## Identification of a crystal with a specified band gap among crystals of four elements

The objective was a band gap of 2.99 eV, within 0.09 eV, from one of 8 crystals of four elements. Candidates were calculated one after another in VASP with AM05. The geometries used were taken from prior relaxations with PBEsol.

The table below gives the known mean atomic mass for every candidate.

| candidate | mean atomic mass (u) |
|---|---|
| Sc2Al2GaN5 (Imm2) | 28.4 |
| NiPtSiGe (P2_1/m) | 88.6 |
| LaAl2GaO6 (R3) | 35.9 |
| ScAl2GaN4 (P3m1) | 28.1 |
| KLaZr2O6 (P4/mmm) | 45.6 |
| Cs2Pb2BrCl5 (Cmmm) | 93.7 |
| Hf2SnPb3O9 (P4/mmm) | 82.8 |
| MgCd2Te2Se (P3m1) | 97.2 |

Previous results for crystals of four elements had shown that a higher mean atomic mass was mostly accompanied by a smaller band gap, and the next pick was based on this. Run one was done for Hf2SnPb3O9 and gave 2.42 eV. Since the value fell short of the target, KLaZr2O6 was chosen for its lower mean atomic mass of 45.6 u. The result was 3.02 eV. This crystal satisfied the criterion, and the search was closed.